For AlSb (zinc blende), the band gap depends on the biaxial strain in the (001) plane. Runs with r2SCAN in VASP find the biaxial strain in the (001) plane that gives 0.949 eV, within 0.040 eV. The available settings are 0, +1.5, +3 and +4.5 %. No other setting can be run.

At 0 %, the first run gives 1.498 eV. The value from the first run is too high. That run used an extreme setting, so only one direction is left. We take +3 % next. The result is 1.072 eV. A linear estimate from the last two runs gives about +3.9 %. The run is made at +4.5 %, the nearest setting. Result: 0.862 eV. The search ends without a match. The target 0.949 eV lies between the results for +3 % and +4.5 %. These are neighbouring settings. Both results miss the tolerance. Setting +4.5 % comes closest, at 0.862 eV. Linear interpolation gives about +3.9 %.